The biaxial strain in the (100) plane is varied until the density of Cd2Hg2Te3S (Pm) equals 6.614 g/cm³ to within 0.008 g/cm³. Each run is a calculation with PBE+D3(BJ) in VASP. The set of admissible settings is restricted to -2.4, -1.2, 0, +1.2 and +2.4 %.

At 0 %, the starting point, the calculation returns 6.671 g/cm³. With the value too high, the relation that stretching a crystal usually lowers its density determines the side on which to continue. The run at +1.2 % returns 6.633 g/cm³.

The direction of the last step was correct, though the target was not yet reached. A run at +2.4 %, further along, yields 6.609 g/cm³. As this lies within the tolerance, the search terminates here. By interpolation between the runs, exactly 6.614 g/cm³ corresponds to a setting of approximately +2.15 %.